### Selecting one of the crystals of three elements by its maximum zone-centre phonon frequency without LO shift

The search covers 12 crystals of three elements. The goal is a maximum zone-centre phonon frequency without LO shift of 263 cm⁻¹, within 20 cm⁻¹. Each candidate is calculated in turn with PBEsol in VASP.

Known beforehand is the mean atomic mass of every candidate:

| candidate | structure | mean atomic mass (u) |
|---|---|---|
| Hf2Al3Rh | R-3m | 90.1 |
| Mn2CoNi | P4/mmm | 56.9 |
| MnCdSe2 | R3m | 81.3 |
| CdCu3O4 | Pm-3m | 45.9 |
| ZrTaN2 | C2/m | 75.0 |
| SrHfCu10 | P6/mmm | 75.1 |
| CuAgSn | I4/mmm | 96.7 |
| LuYO3 | R-3c | 62.4 |
| PbAsO3 | Fm-3m | 66.0 |
| Be4S3O | P-43m | 18.5 |
| FeNiPd2 | P4/mmm | 81.8 |
| V4C3N | Pm-3m | 31.7 |

The candidates are crystals of three elements. In earlier results for such crystals, a higher mean atomic mass mostly went with a lower maximum zone-centre phonon frequency without LO shift. This rule guides the search.

The first calculation, for PbAsO3, gives 600 cm⁻¹. That is too high. The next candidate has a higher mean atomic mass. It is CuAgSn, at 96.7 u, and it gives 182 cm⁻¹. A straight line through the last two results puts the target at a mean atomic mass of about 90.8 u. Of the candidates left, Hf2Al3Rh is closest, at 90.1 u. It gives 481 cm⁻¹. After three runs, the search stops here. The wanted crystal should have a mean atomic mass from 90.1 u to 96.7 u. This follows from the results so far and the search rule. No remaining candidate lies in that window. The closest result was for CuAgSn, with 182 cm⁻¹.